Calculations with PET-OMAD-S, run in UPET, are used here to find the biaxial strain in the (001) plane that brings the mean nearest-neighbour distance of GaIn3As2P2 (Cm) to 2.491 Å within 0.002 Å. The search is confined to 0, +1.5, +3 and +4.5 %, as these are the only settings at which runs can be made.

Starting at +3 %, the calculation gives 2.504 Å. It is well established that stretching a crystal usually moves its atoms apart. Given that the current value is too high, +1.5 % is the natural next choice, and it yields 2.491 Å. That is within the tolerance, so the search ends after two runs.